## Screening crystals that contain silicon for a target mean nearest-neighbour distance

Candidates come from a set of 15 crystals that contain silicon, and MACE-MPA-0 calculations in MACE 0.3.16 give the mean nearest-neighbour distance of each in turn until one reaches 1.67 Å, within 0.04 Å. The table below lists the known mean atomic mass for every candidate.

```
candidate,mean atomic mass (u)
Co5Ni2Si2Ge2 (P3m1),55.8
HfSiO4 (Cmmm),45.1
GaSiGeO6 (P2),29.6
SiSn2Pb (Pmm2),118.2
LiRh2Si2 (P4/mbm),53.8
SiP2O7 (P6_3/m),20.2
SiSn (CsCl type),73.4
ZrNiSi4 (R-3m),43.7
Hf2WMoSi8 (C222),71.8
Ni3PtSiGe3 (Pm),77.1
Ru4Si3C (R3),62.6
TiCr2Si6 (C222),35.6
VRuSi (half-Heusler),60.0
TiNi2MoSi4 (P2/m),46.7
HfSi2GeO8 (Cmm2),36.3
```

For crystals that contain silicon, earlier results indicate that the mean atomic mass and the mean nearest-neighbour distance mostly rise together. The search therefore picks candidates by their mean atomic mass.

For the first candidate, TiCr2Si6, the calculation yields a mean nearest-neighbour distance of 2.47 Å. Since the value is too high, the next choice is SiP2O7, with a lower mean atomic mass of 20.2 u. The calculation returns 1.56 Å. Joining the last two results by a straight line gives a mean atomic mass of roughly 22.1 u. We take GaSiGeO6 (29.6 u), the nearest candidate left, and obtain 1.68 Å. With this result, the crystal matches the target, and the search finishes.